We search 12 crystals that contain hafnium for a transverse speed of sound of 2.529 km/s, allowing 0.080 km/s either way. One candidate at a time, the transverse speed of sound is calculated with SevenNet-l3i5 in SevenNet. The mean atomic mass of the candidates is already available and is listed here.

| candidate | mean atomic mass (u) |
|---|---|
| MgHfO3 (Cm) | 50.16 |
| Mg4Hf2SiGeN8 (P1) | 41.69 |
| SrCaHf2O6 (Amm2) | 58.07 |
| Zr3HfTi2N6 (P-3m1) | 52.66 |
| Mg2HfSiAs4 (I-4) | 69.36 |
| HfTeO4 (Cmmm) | 61.68 |
| Sr3HfTi2O9 (P-3m1) | 45.41 |
| ZrHfCrN3 (P3m1) | 60.62 |
| Hf5MnAs4 (C2/m) | 124.71 |
| HfRuSi2 (Pmma) | 83.93 |
| HfCrN2 (P-6) | 64.62 |
| HfMoCN (P3m1) | 75.11 |

We can use what earlier results tell us about crystals that contain hafnium. In these, the ones with a higher mean atomic mass mostly have a lower transverse speed of sound, and this steers the search.

The first candidate is MgHfO3, and its transverse speed of sound comes out at 2.737 km/s. The result is above the target. We therefore move to a higher mean atomic mass and try SrCaHf2O6 (58.07 u), which gives 3.491 km/s. With SrCaHf2O6 we ended up further from the target, contrary to the rule of thumb. Clearly mean atomic mass does not decide everything, and we continue. We are too high, which points to a crystal with a higher mean atomic mass. With 83.93 u, HfRuSi2 fits, and it gives 2.524 km/s. That makes this crystal the one we wanted, and the search is done.